**Selection among crystals that contain lanthanum by formation energy**

To identify which of 10 crystals that contain lanthanum has a formation energy of −2.627 eV/atom within 0.100 eV/atom, we compute the formation energy of individual candidates sequentially with PBEsol in Quantum ESPRESSO.

Previously calculated values of the volume per atom are available for all candidates and are reported in the table that follows.

```
candidate     structure  volume per atom (Å³)
La3InN            Pm-3m                  26.0
LaTiPb         P6_3/mmc                  24.4
La4Bi3Sb          Pm-3m                  34.7
La3YTi4O12        Im-3m                  11.8
NaLaZn2Cd2P4         Pm                  20.8
La2TiNiO6         Fm-3m                  11.6
La2NiO4          I4/mmm                  13.9
SrLa            WC type                  41.4
LaTaO4            P-4m2                  12.2
LaPd2P2          I4/mmm                  17.1
```

Within crystals that contain lanthanum, a larger volume per atom has mostly been found together with a higher formation energy in previous results, and this observation informs which candidate is examined next.

1. The initial candidate, LaPd2P2, returns a formation energy of −1.074 eV/atom.
2. The result being too high, the search proceeds to La2TiNiO6, whose volume per atom of 11.6 Å³ is smaller. It returns −2.864 eV/atom.
3. Drawing a straight line through the last two points, the target corresponds to a volume per atom near 12.3 Å³. Of those left, LaTaO4 is closest at 12.2 Å³, and its result is −2.996 eV/atom.
4. Contrary to the rule of thumb, LaTaO4 moved the result away from the target. Evidently the volume per atom does not account for everything, and the search goes on. With the result too low, La2NiO4 is selected for its larger volume per atom (13.9 Å³). Its calculated value is −2.690 eV/atom.

This identifies the crystal sought, and no further candidates need to be examined.